A target transverse speed of sound among crystals that contain silicon

The task is to find, among 9 crystals that contain silicon, a crystal with a transverse speed of sound of 1.8 km/s, to within 0.1 km/s. Each candidate is calculated separately with PET-OMat-S+D3(BJ) in UPET.

For every candidate, the volume per atom is already known from earlier calculations. Here they are.

```
candidate   structure  volume per atom (Å³)
CdCu2SiTe4       Ama2                27.440
Si2Ge3SnN8         Pm                12.380
Si3Ge3N8         R-3m                 9.087
SiGe5N8          R-3m                 9.700
ZnSiN2           R-3m                 8.555
Hf3Si3P8           C2                19.261
Mg2SiSnN4          Pc                12.200
Ru4SiGe3           R3                13.808
Mg3SiSn2N6       P31m                12.811
```

For crystals that contain silicon, earlier results suggest a pattern. Where the volume per atom is larger, the transverse speed of sound is mostly lower. We let this guide the search. The first candidate is ZnSiN2, which gives 4.0 km/s. The value is above the target. We therefore choose Hf3Si3P8, which has a larger volume per atom of 19.261 Å³, and obtain 2.6 km/s. A linear estimate from the last two results points to a volume per atom of about 25.379 Å³. Among the remaining crystals, CdCu2SiTe4 is closest at 27.440 Å³, and it yields 1.8 km/s. This is within the tolerance of the target, so this crystal is the one we were looking for.